The aim is to find the share of O replaced by P at which the distance to the site's neighbours of RuWO4 (Cmmm) equals 2.00 Å to within 0.02 Å. Calculations were performed with r2SCAN in VASP 6.6.1. Calculations are available only at 0, 6.25, 12.5 and 25 %.

The search starts at 6.25 %, with a result of 2.20 Å.

As the value is above the target and its dependence on the setting is not yet known, a further run was made at 0 %, yielding 2.00 Å.

With this result inside the tolerance, the search is complete. It required two runs.